For TiS2 (CdI2 type), we looked for the biaxial strain in the (0001) plane at which the mean nearest-neighbour distance was 2.437 Å, give or take 0.001 Å. We ran r2SCAN+rVV10 in VASP at one setting after another. We restricted ourselves to -1, 0, +1 and +2 %, because no calculations could be carried out at any other setting.

We began with a run at 0 %, which gave 2.420 Å. At this point the value was too low. We knew that stretching a crystal usually moves its atoms apart, so we chose +1 % as the next setting, on the side that this pointed to. It gave 2.428 Å. A linear estimate from the last two runs put the target near +2.1 %. We used +2 %, the closest setting we could take, and obtained 2.437 Å. Since this was close enough to the target of 2.437 Å, no further runs were needed.